## Which of the crystals of space group Pm has the minimum direct gap I want?

Among 14 crystals of space group Pm I want to find one with a minimum direct gap of 4.17 eV, within 0.10 eV. The minimum direct gap is computed with HSE06@PBE in GPAW 26.7.0 for one candidate after another. The crystal structures had been relaxed beforehand with a different method, PBEsol. Each candidate comes with a known mean atomic mass, given in this table.

| candidate | mean atomic mass (u) |
|---|---|
| HfMoO5 | 50.63 |
| MgZn3O4 | 35.56 |
| AlGa5Sb6 | 92.18 |
| Si2GeSnO8 | 31.29 |
| Si3Ge2SnN8 | 32.88 |
| Mg2ZnCdTe4 | 92.10 |
| Al3InN4 | 31.47 |
| Y2GaBN4 | 39.30 |
| Y2GaAsN4 | 47.31 |
| Mg2ZnCdS4 | 44.33 |
| Al5InSb6 | 81.69 |
| Mg2ZnCdSe4 | 67.79 |
| Si5PbN8 | 32.83 |
| La2LuAlO6 | 57.58 |

Earlier results for crystals of space group Pm show that those with a higher mean atomic mass mostly have a smaller minimum direct gap. I use this to guide my choice. To begin, I calculate Si5PbN8 and obtain a minimum direct gap of 3.02 eV. That is too low, so I turn to a crystal with a lower mean atomic mass: Si2GeSnO8, at 31.29 u. It gives 4.20 eV. This is close enough to the target of 4.17 eV, so I stop here with this crystal after two runs.